Which of 14 films that contain lanthanum has a density of states near the Fermi level of 0.68 states/eV per atom, within 0.02 states/eV per atom? Density of states near the Fermi level is calculated one candidate at a time with LDA in CP2K.

Earlier calculations give the mean nearest-neighbour distance of each candidate:

```
candidate,crystal structure,film,mean nearest-neighbour distance (Å)
LaC2(001),I4/mmm,19.6 Å,1.705
La2Sc3S5(110),–,"9 Å, La at the surface",2.560
LaCo2B2(100),I4/mmm,7.1 Å,2.102
LaAl2Ge2(11-20),P-3m1,6.4 Å,2.608
LaHg2(11-20),P6/mmm,7.5 Å,3.028
LaNi2P2(100),I4/mmm,8.0 Å,2.319
La2Ni2I(11-20),P-6m2,8.1 Å,2.690
La2GaCo2Si(100),–,"8 Å, Ga at the surface",2.438
La3Ga4Hg2(11-20),–,"8 Å, Ga at the surface",2.970
LaCoSi(100),–,"8 Å, Si at the surface",2.430
LaNi2Si(11-20),R-3m,8.0 Å,2.422
La2Al6NiCu(100),–,"8 Å, Ni at the surface",2.537
La2Al6CoCu(100),–,"8 Å, Co at the surface",2.527
La3Cd4Hg2(11-20),–,"8 Å, Cd at the surface",3.015
```

For films that contain lanthanum, earlier results link a larger mean nearest-neighbour distance mostly to a higher density of states near the Fermi level, which guides the next choice.

First candidate: La2Sc3S5(110), density of states near the Fermi level 0.72 states/eV per atom.

The result is too high, so La2Al6CoCu(100) follows, its mean nearest-neighbour distance smaller at 2.527 Å. Result 0.67 states/eV per atom.

That meets the target. The search ends with this crystal after two runs.